Here's a search through 12 crystals of two elements for a mean nearest-neighbour distance of 2.244 Å (tolerance 0.010 Å). Each mean nearest-neighbour distance is a PBEsol calculation in VASP, done one candidate at a time. The table lists the mean atomic mass of each candidate, which was known beforehand:

| candidate | structure | mean atomic mass (u) |
|---|---|---|
| TiW3 | C2/m | 149.85 |
| GeSe | R3m | 75.80 |
| Si9Sn | I-4m2 | 37.15 |
| TaRu3 | Cu3Au type | 121.04 |
| PdPt3 | Pmmm | 172.91 |
| GaSb | Cmcm | 95.74 |
| Ti5Se4 | I4/m | 61.69 |
| Ge7Sn5 | C2 | 91.83 |
| V3Cu | Pm-3n | 54.09 |
| IrAs | NiAs type | 133.57 |
| TaGe | P6_3/mmc | 126.79 |
| ZrBe5 | P6/mmm | 22.71 |

Among crystals of two elements, the earlier data show mean atomic mass and mean nearest-neighbour distance mostly rising together: a higher mean atomic mass usually means a larger mean nearest-neighbour distance. The choice of candidates follows that.

I started with V3Cu, which gives 2.395 Å. That's above the target. Next is ZrBe5, whose mean atomic mass is lower at 22.71 u, and it gives 2.240 Å. It's within the tolerance, so this is the one. Total: two runs.